Our goal is a lattice parameter c of 20.26 Å for Sr3V2O7 (I4/mmm), within 0.04 Å, and the setting we can change is the share of Sr replaced by Ca. We find it by running r2SCAN calculations in the unnamed plane-wave code. To answer this, we work with a short list of settings: 0, 33.3, 50, 83.3 and 100 %. No other settings can be used for the runs.

To start, we run the calculation at 33.3 %. It gives 20.03 Å. The value is below the target. With only one result, we do not yet know which direction raises it, so we try 0 % next and get 20.24 Å. Because this is within the tolerance, the search is finished after two runs.